For AlPt (P2_13), the pressure that gives a mean nearest-neighbour distance of 2.5953 Å within 0.0010 Å is determined with PBE, using CP2K. Runs are possible only at the following settings: 0, 1.5, 3 and 6 GPa.

The first run, at 0 GPa, gives 2.6185 Å.

The value obtained so far is too high. Since pressure usually brings the atoms closer together, 1.5 GPa was run next, and 2.6124 Å was obtained.

A straight line through the last two runs reaches the target at about 5.7 GPa. The nearest available setting, 6 GPa, gives 2.5949 Å.

The target of 2.5953 Å is thereby met within the tolerance. No further runs are needed.